A target mean nearest-neighbour distance among crystals of space group Pm-3m

Using SevenNet at the SevenNet-0 level, we looked for a crystal among 12 crystals of space group Pm-3m whose mean nearest-neighbour distance is 2.26 Å, within 0.02 Å, one calculation at a time.

Known values of the mean atomic mass for the candidates are as follows.

```
candidate  mean atomic mass (u)
Ca3SnO                    50.99
Lu3ZrS4                   93.05
Mg3SbN                    41.74
Zr3TiN4                   47.20
Mg3AsN                    32.37
Zr3HfC4                   62.53
Ca3ZnSe4                  62.69
NiPd3Si8                  50.22
Mg3PN                     23.58
Ga3InN4                   47.50
Ca3GeO                    41.77
Mg3SnO4                   31.95
```

The choice is guided by earlier results for crystals of space group Pm-3m: in these, a higher mean atomic mass usually comes with a larger mean nearest-neighbour distance.

1. For Lu3ZrS4, the first candidate, the mean nearest-neighbour distance is 2.67 Å.
2. That is too high, so next is a crystal with a lower mean atomic mass: Zr3HfC4, at 62.53 u. It gives 2.35 Å.
3. A straight line through the last two results puts the target at a mean atomic mass of about 53.95 u. Of those left, Ca3SnO comes nearest (50.99 u), and it gives 2.62 Å.
4. The rule of thumb fails for Ca3SnO, whose result moved away from the target. Clearly the mean atomic mass is not the whole story, and the search continues. Since the result exceeds the target, the next candidate has a lower mean atomic mass. This is Mg3PN (23.58 u), which gives 2.26 Å.

This meets the target of 2.26 Å, so it is the crystal in question.